# Setting the density of states near the Fermi level of CaBAs (C2/m) by variation of biaxial strain in the (001) plane

Target: density of states near the Fermi level of CaBAs (C2/m) equal to 0.702 states/eV per atom, within 0.002 states/eV per atom. The biaxial strain in the (001) plane needed is found from r2SCAN calculations in VASP 6.6.1. The available settings are limited to -3.6, -2.4, -1.2 and 0 %.

A first run at 0 % gives 0.706 states/eV per atom. -1.2 % was chosen next, because the first run, made at one end of the range, had given a value that was too high and left settings on only one side. It gave 0.702 states/eV per atom. The result lies within the tolerance of the target, so the search was ended after two runs.